## A search among crystals that contain gallium for a specified minimum direct gap

Which of 11 crystals that contain gallium has a minimum direct gap of 1.190 eV, within 0.070 eV? The minimum direct gap is calculated for one candidate at a time with LAK in VASP 6.6.1. Previous calculations give the following mean nearest-neighbour distances for the candidates.

```
candidate        mean nearest-neighbour distance (Å)
AlGaIn2N4 (Cm)                                1.9909
GaAlN2 (P-6m2)                                1.9167
ScGaN2 (R-3m)                                 2.1853
GaAlAs2 (P3m1)                                2.4857
Al2GaSb3 (P3m1)                               2.7101
LiGaO2 (P4/mmm)                               1.9181
YScGaN3 (P3m1)                                2.2678
Al3GaSb3As (Cm)                               2.6045
YSc2Ga2N5 (R3m)                               2.2334
Ga4Sb3P (P-43m)                               2.5598
Ga3InP4 (P-4m2)                               2.4208
```

Among crystals that contain gallium, a larger mean nearest-neighbour distance has in earlier results mostly gone together with a smaller minimum direct gap. The search makes use of this tendency.

YSc2Ga2N5 is calculated first. Its minimum direct gap is 2.030 eV. Being too high, the last result points to a larger mean nearest-neighbour distance. GaAlAs2, with 2.4857 Å, is calculated next and gives 1.606 eV. Since the value exceeds the target, the next candidate has a larger mean nearest-neighbour distance. This is Ga4Sb3P (2.5598 Å), which yields 0.438 eV. Result: no crystal found. Judging by the results so far and the rule that guided the search, the mean nearest-neighbour distance of the sought crystal is expected to lie between 2.4857 Å and 2.5598 Å. No untried candidate lies in this interval. The closest result was 1.606 eV, for GaAlAs2.